Which of 10 crystals of three elements has a minimum direct gap of 0.8 eV, within 0.1 eV, is determined with PBE+D3 in CP2K, the minimum direct gap being calculated for one candidate at a time. All calculations were performed on structures relaxed with r2SCAN. Known values of the mean atomic mass are given for all candidates in the following table.

| candidate | structure | mean atomic mass (u) |
|---|---|---|
| Si6GeC5 | P31m | 25.1 |
| NaNO3 | R3m | 17.0 |
| Mg3SeS2 | R3 | 36.0 |
| Al2InSb3 | Imm2 | 89.0 |
| Ag3AsS3 | C2/c | 70.7 |
| SiGeO4 | P2_1 | 27.5 |
| In2Ge2O7 | Fd-3m | 44.3 |
| AgNO3 | R3m | 34.0 |
| Cd3SeS2 | R3 | 80.1 |
| Li2SO4 | P2_1/c | 15.7 |

The choice is guided by earlier results for crystals of three elements, in which those with a higher mean atomic mass mostly have a smaller minimum direct gap.

The first candidate is SiGeO4, for which a minimum direct gap of 4.2 eV is obtained. This is too high, so a crystal with a higher mean atomic mass is taken next: Cd3SeS2, with 80.1 u. It gives 0.9 eV. This crystal matches the target of 0.8 eV, and the search is stopped.